Search for the biaxial strain in the (0001) plane that gives SiC (P6_3mc) a target volume per atom

At which biaxial strain in the (0001) plane does SiC (P6_3mc) have a volume per atom of 11.037 Å³? A deviation of up to 0.030 Å³ is accepted. The search uses Tersoff calculations run in LAMMPS 22 Jul 2025. Only the settings 0, +1.2, +2.4 and +3.6 % are available for runs.

At +2.4 %, the first run gives 10.803 Å³.

The last result was too low. It follows from physics that stretching a crystal usually gives it more volume. The search accordingly proceeds to +3.6 %. The run gives 11.033 Å³.

This lies within the tolerance. The search ends after two runs.